We look among 12 crystals of space group R-3m for one whose shear modulus is 155 GPa, to within 6 GPa. Each candidate is calculated separately with PET-MAD-S 1.6 in UPET 0.3.1. The table lists the mean nearest-neighbour distance of every candidate, taken from earlier calculations.

```
candidate   mean nearest-neighbour distance (Å)
W2Mo5                                     2.730
HfGe5N8                                   1.937
KClF2                                     2.079
Zn2TeSe                                   2.732
Sc2Nb2CN3                                 2.209
Sr2InCdHg4                                3.222
GeSn5N8                                   2.082
Y4GaN5                                    2.372
ZrHf4N5                                   2.259
MgPb3S4                                   2.867
TaAlC2                                    2.177
HfTa2Nb2C5                                2.241
```

Among crystals of space group R-3m, a larger mean nearest-neighbour distance has mostly gone with a lower shear modulus in earlier results, so the search uses that.

First candidate: KClF2. Its shear modulus comes out at 8 GPa.

Too low. So next a crystal with a smaller mean nearest-neighbour distance: HfGe5N8, whose mean nearest-neighbour distance is 1.937 Å. It gives 151 GPa.

That settles it. This crystal is the one looked for.